The Fermi velocity of Ba2N (R-3m) is to reach 3.076 ×10⁵ m/s within 0.020 ×10⁵ m/s. The biaxial strain in the (0001) plane needed is found by calculations with r2SCAN+D4 in VASP. Geometries come from a relaxation with r2SCAN. Calculations can be run at -2.4, -1.2, 0, +1.2 and +2.4 % and at no other settings.

Run 1 at 0 %: 3.152 ×10⁵ m/s.

Too high, direction unknown from one run. Second run at +2.4 % gives 3.435 ×10⁵ m/s.

The last two runs, joined by a straight line, put the target near -0.6 %. At -1.2 %, the closest setting available: 3.066 ×10⁵ m/s.

The search is complete after three runs, as this result lies within tolerance.